For WSi2 (P6_222), the aim is a mean nearest-neighbour distance of 2.578 Å, within 0.001 Å, and the quantity to be varied is the biaxial strain in the (0001) plane. The calculations were carried out at the PW91 level in ABINIT. Calculations are, however, available only at 0, +0.8, +1.6 and +2.4 %, so the answer must be drawn from these settings alone.

At 0 %, the calculation yields 2.583 Å. +1.6 % is taken next, because the first run, made at the outermost setting, returned a value that was too high and so left only one direction open. The value at +1.6 % is 2.572 Å. A straight line through the last two runs reaches the target at about +0.73 %. The nearest available setting is +0.8 %, which gives 2.577 Å. The target of 2.578 Å is thereby met to within the tolerance, and the search stops here.

For reference, every run is gathered in the following table, arranged in the order in which it was made.

```
strain (%)  mean nearest-neighbour distance (Å)
0                                         2.583
1.6                                       2.572
0.8                                       2.577
```